Among 12 crystals that contain iridium, I search for a Debye temperature of 384 K within 5 K, using SevenNet-l3i5 in SevenNet for one candidate after another.

I list below the volume per atom of each candidate, as known from earlier calculations.

```
candidate           volume per atom (Å³)
Ni6Ir2Si3Ge (Pm)                    12.2
Ni3IrSi4 (Pmc2_1)                   12.9
Ni3Ir (Cu3Au type)                  11.6
TaCoNiIr (Pmmm)                     13.3
CoNi2IrSi4 (Pm)                     12.7
Cu2AgIr (C2/m)                      14.2
Mn2HgIr4Ge (R-3m)                   14.8
Sc2V2CuIr (P4/mmm)                  16.4
Al4CoNi2Ir (Pmmm)                   12.5
TiCo2IrSi4 (Pm)                     12.8
Ni4Ir5 (I4/mmm)                     13.1
Al8Ni5Cu2Ir (Cmmm)                  12.6
```

I chose candidates with this in mind: among crystals that contain iridium, earlier results show that the Debye temperature is mostly lower where the volume per atom is larger.

Starting with TiCo2IrSi4, I obtain a Debye temperature of 355 K.

The last result falls short, so I turn to Al4CoNi2Ir, whose volume per atom of 12.5 Å³ is smaller. This gives 387 K.

This is the crystal I was looking for.